Finding the biaxial strain in the (001) plane that gives Cu3Ag3Sn2 (Pmm2) the wanted volume per atom

Using PBEsol in GPAW, I search for the biaxial strain in the (001) plane at which the volume per atom of Cu3Ag3Sn2 (Pmm2) equals 16.150 Å³, within 0.010 Å³. The settings at which I am able to carry out runs are -0.75, 0, +0.75 and +1.5 %.

At +0.75 % the calculation gives 16.217 Å³.

My result is too high at this point. Since stretching a crystal usually gives it more volume, the next setting should be -0.75 %. It gives 16.086 Å³.

Fitting a straight line through the two latest runs, I estimate -0.02 %. At 0 %, the closest setting available, the value is 16.150 Å³.

This is within the tolerance, so the search ends here.